Calculations with GPAW at the PBE level are employed to determine the pressure at which the density of AlCu3 (Fm-3m) equals 7.946 g/cm³ within 0.040 g/cm³. It should be kept in mind that the available settings are limited to 0, 5, 10, 15 and 20 GPa.

The opening run is made at 0 GPa and returns 7.148 g/cm³. The result so far was too low, and since pressure raises the density, the next run used 5 GPa, which gave 7.403 g/cm³.

A linear estimate based on the two latest runs gives roughly 15.6 GPa, and the calculation at the closest available setting, 15 GPa, returns 7.836 g/cm³. The last step did not go far enough, so the search advances to 20 GPa, obtaining 8.025 g/cm³. No available setting satisfies the target of 7.946 g/cm³. The results for the adjacent settings 15 GPa and 20 GPa lie on either side of it without coming within the tolerance, and the nearer of them, 20 GPa, gives 8.025 g/cm³. Interpolating linearly between the two suggests that the target would be reached at about 17.9 GPa.